This section describes a search among 10 crystals of space group Pnnm for a shear modulus of 20 GPa (tolerance 5 GPa). Candidates were calculated sequentially with PBEsol in VASP. The following table lists, for each candidate, the formation energy established in earlier calculations.

| candidate | formation energy (eV/atom) |
|---|---|
| OsSe2 | -0.2272 |
| InSe | -0.4676 |
| OsP2 | -0.5948 |
| CaBr2 | -2.1791 |
| CaCl2 | -2.4436 |
| RuSe2 | -0.4613 |
| RuP2 | -0.6956 |
| RuAs2 | -0.4192 |
| AlS | -0.8116 |
| Co2C | 0.0132 |

For crystals of space group Pnnm, earlier calculations indicate that the shear modulus is mostly higher where the formation energy is higher. This relation informed the order in which candidates were examined.

For RuSe2, taken first, the result is 88 GPa.

Since the result is too high, a candidate with a lower formation energy was selected, namely AlS (-0.8116 eV/atom), which gives 16 GPa.

The search thus ends with this crystal, whose value agrees with the target of 20 GPa within the tolerance.